Searching crystals that contain molybdenum for a wanted density of states near the Fermi level

The question is which of 10 crystals that contain molybdenum has a density of states near the Fermi level of 0.494 states/eV per atom, to within 0.010 states/eV per atom. To answer it, we calculate the density of states near the Fermi level candidate by candidate, using WC in Elk. The crystal structures themselves come from an earlier relaxation with r2SCAN, a separate method. For every candidate, the mean atomic mass is known in advance:

```
candidate  structure  mean atomic mass (u)
NbMoAs4           Cm                    81
VMo        CsCl type                    73
CuIrMo2         Pmm2                   112
Pt3Mo         I4/mmm                   170
Ti2GaMo       P4/mmm                    65
NbMoN2         P-3m1                    54
MoB             Cmcm                    53
TiMoSi2         Pmm2                    50
HfMo2C3        P-3m1                    68
TaNbMo2P4       Pmm2                    74
```

To choose well, we use what earlier results show for crystals that contain molybdenum, namely that a higher mean atomic mass mostly comes with a higher density of states near the Fermi level. First we calculate NbMoN2 and get a density of states near the Fermi level of 0.407 states/eV per atom. Too low. So we look for a higher mean atomic mass and choose TaNbMo2P4, at 74 u. Its result is 0.374 states/eV per atom. The result for TaNbMo2P4 moved away from the target, against the rule of thumb. So the mean atomic mass does not decide everything here, and we carry on with the search. To bring the value up, we go to a crystal with a higher mean atomic mass: CuIrMo2, at 112 u. This gives 0.698 states/eV per atom. A straight line through the last two results puts the target at a mean atomic mass of about 88 u. Of the crystals left, NbMoAs4 comes nearest, with 81 u, and it gives 0.489 states/eV per atom. This is the one we were after, with the target of 0.494 states/eV per atom met, and the search ends after four runs.